Problem: which of 11 crystals of two elements has a volume per atom of 16.28 Å³, to within 0.50 Å³? We calculate the volume per atom with PBE in VASP, one candidate at a time.

For each candidate we already have the mean atomic mass, which is shown here.

```
candidate,mean atomic mass (u)
NbRh (Pmma),98
NaRu (P4/mmm),62
ZrTa3 (I4/mmm),159
LiH2 (I4/m),3
Lu3F2 (P-6m2),113
SiO2 (Pbam),20
Si6As (P6mm),35
CdBr6 (Im-3m),85
Ru3Se (Cu3Au type),96
Pd4Pt (P4/mmm),124
ZrH5 (C2/m),16
```

In earlier work on crystals of two elements, crystals with a higher mean atomic mass mostly had a larger volume per atom. We rely on this trend, within crystals of two elements, to pick the next candidate. The first candidate is Ru3Se, and its volume per atom comes out as 14.47 Å³. As the value falls short of the target, the next candidate is chosen with a higher mean atomic mass. This is NbRh (98 u), which yields 15.94 Å³. The search ends here, since this is the crystal we wanted.